**Choice of thickness of a film with (110) faces for a required surface energy in NbAlFe2 (Heusler)**

The surface energy of NbAlFe2 (Heusler) depends on the thickness of a film with (110) faces. Target: 2.697 J/m², tolerance 0.005 J/m². Each run is a MACE-MPA-0+D3(BJ) calculation in MACE 0.3.16. The run grid is fixed at 4.2, 6.3, 8.4 and 10.5 Å. Points between these settings cannot be run.

The first run is at 10.5 Å. It gives 2.677 J/m². Too low on the first run, which used an end setting. The remaining settings all lie on one side. Next: 8.4 Å. Result: 2.680 J/m². The change helped but fell short. A run further out, at 6.3 Å, gives 2.700 J/m². That meets the target of 2.697 J/m² within the tolerance. No further runs are needed.